## Finding the biaxial strain in the (0001) plane that gives TiSnSe2S2 (P3m1) the wanted mean nearest-neighbour distance

The task is to find out at which biaxial strain in the (0001) plane the mean nearest-neighbour distance of TiSnSe2S2 (P3m1) equals 2.522 Å, within 0.001 Å, using calculations with PBE+D3(BJ) in VASP. We can only run the calculations at the following settings: -3, -2, -1 and 0 %. Values in between are not available.

Our first run is at 0 %. It gives 2.546 Å. Our result is too high, so we need to move the setting. We know that stretching a crystal usually moves its atoms apart. That points us to −2 %, which gives 2.530 Å. If we draw a straight line through the last two results, it hits the target at about −3.0 %. We run the nearest available setting, −3 %, and get 2.522 Å. This falls within the tolerance, so the search is finished.